Mean nearest-neighbour distance of HfSe2 (P2_1/c) versus share of Hf replaced by Ti: search for a target value

The aim is to find the share of Hf replaced by Ti at which the mean nearest-neighbour distance of HfSe2 (P2_1/c) reaches 2.57 Å, within 0.01 Å. Calculations with MS0 in VASP 6.6.1 are used. Calculations are available only at 0, 25, 50, 75 and 100 %.

Starting at 50 %, the result is 2.59 Å. This is too high, and one run does not show which way to go. A second run at 100 % gives 2.55 Å. A straight line through the two latest results meets the target near 75 %, so 75 % is run next. It gives 2.57 Å. The result is within tolerance, which ends the search after three runs.

All runs so far, in chronological order:

| share replaced (%) | mean nearest-neighbour distance (Å) |
|---|---|
| 50 | 2.59 |
| 100 | 2.55 |
| 75 | 2.57 |